### Tuning the density of states at the Fermi level of VS2 (CdI2 type) through the biaxial strain in the (0001) plane

The aim is to find the biaxial strain in the (0001) plane at which the density of states at the Fermi level of VS2 (CdI2 type) reaches 1.04 states/eV per atom, within 0.02 states/eV per atom. Calculations with PBE+D3(BJ) in GPAW are used to answer this. Only the settings 0, +1.2, +2.4 and +3.6 % were available for the runs.

Starting from 0 %, the first result is 0.70 states/eV per atom. The opening run sat at one end of the available settings, and the value it produced was too low. The remaining candidates all lie on one side, so +1.2 % comes next. Its result is 0.78 states/eV per atom. Moving on in the same direction, the next run at +2.4 % yields 0.89 states/eV per atom, as the previous step was not large enough. A straight line through the last two runs reaches the target at about +4.0 %. The nearest available setting is +3.6 %, which gives 1.04 states/eV per atom. The result lies within the tolerance, and the search is complete after four runs.